Among 11 crystals that contain lithium, we look for one with a Young's modulus of 100 GPa, to within 3 GPa. Each candidate is calculated in turn, with r2SCAN in VASP 6.6.1. For reference, these are the mean nearest-neighbour distances of the candidates from earlier calculations.

```
candidate  structure  mean nearest-neighbour distance (Å)
Li3Ge          Fm-3m                                2.690
Li3Pb          Fm-3m                                2.898
Li3Sb          Fm-3m                                2.831
Li6BiAs       P4/mmm                                2.752
Li3Bi          Fm-3m                                2.910
LiH        rock salt                                2.004
Li2IBr        P4/mmm                                2.867
Li4IBr3        Pm-3m                                2.810
LiF        rock salt                                1.994
LiCl       rock salt                                2.546
Li4I3Br        Pm-3m                                2.940
```

The choice is guided by earlier results for crystals that contain lithium, in which those with a larger mean nearest-neighbour distance mostly have a lower Young's modulus. First up is Li3Sb, with a Young's modulus of 66 GPa. The value is too low. Going to a smaller mean nearest-neighbour distance, the next candidate is LiCl at 2.546 Å, giving 59 GPa. Contrary to the tendency, the result for LiCl moves away from the target. Other factors besides the mean nearest-neighbour distance matter, and we go on. Since the result is below the target, we pick LiH, with a smaller mean nearest-neighbour distance of 2.004 Å. Result: 101 GPa. That matches 100 GPa within the tolerance, so this crystal is our answer.